## Reaching a target density for ZrSiS4 (I4_1/amd) by varying the pressure

This section asks which pressure gives ZrSiS4 (I4_1/amd) a density of 3.22 g/cm³, within 0.01 g/cm³. Each run is an r2SCAN calculation in VASP. The choice is restricted to the settings 0, 1, 2 and 4 GPa, since runs are possible at these values only.

At 2 GPa, the starting point, the result is 3.30 g/cm³. So far the value is too high. Since pressure raises the density, the next run moves to the side that this points to, with 1 GPa, and gives 3.26 g/cm³. A linear estimate from the last two results puts the target near 0.0 GPa. We therefore run at 0 GPa, the closest available setting, and obtain 3.23 g/cm³. Since this lies within the tolerance, no further runs are needed.